Finding the thickness of a film with (110) faces that gives AlRh (CsCl type) the wanted work function

For AlRh (CsCl type), I'm looking for the thickness of a film with (110) faces that gives a work function of 4.895 eV ± 0.004 eV, using PBE in Quantum ESPRESSO. The runs are limited to the following settings: 4.2, 8.5, 12.7 and 17 Å.

Starting point 4.2 Å, result 4.784 eV.

First run: an extreme setting, and the value is too low. There is nothing further out in that direction, so the search moves the other way. 12.7 Å gives 4.895 eV. Good enough. The search ends here, after two runs in total.